For 10 crystals that contain tin, the volume per atom is calculated with PBEsol in VASP 6.6.1, candidate by candidate, until one reaches 26.10 Å³ within 0.50 Å³.

Each candidate's mean atomic mass is available in advance and appears in the table below.

| candidate | structure | mean atomic mass (u) |
|---|---|---|
| CsKSnN2 | P-4m2 | 64 |
| Si8SnC3 | Cm | 32 |
| In3Sn | I4/mmm | 116 |
| Zr4Ge3Sn | P3m1 | 88 |
| CuSn3 | P4/mmm | 105 |
| La2ZnSnO6 | R-3 | 56 |
| Ba3HfSn2O9 | P-3m1 | 65 |
| Ni3CuAg2Sn2 | Pm | 87 |
| CdSnO3 | Cm | 56 |
| Si4Ge5Sn | Cm | 59 |

Earlier results for crystals that contain tin show that those with a higher mean atomic mass mostly have a larger volume per atom. The search uses this to choose the next candidate. The first run, for CsKSnN2, yields a volume per atom of 25.47 Å³. Too low. The next candidate, Ba3HfSn2O9, has a higher mean atomic mass of 65 u and gives 14.19 Å³. The result for Ba3HfSn2O9 moved away from the target, against the rule of thumb, so mean atomic mass is not all that counts. The search continues. Since the value is below the target, a crystal with a higher mean atomic mass is chosen next. This is In3Sn, at 116 u, and it gives 25.87 Å³. This crystal meets the target of 26.10 Å³, found after three runs.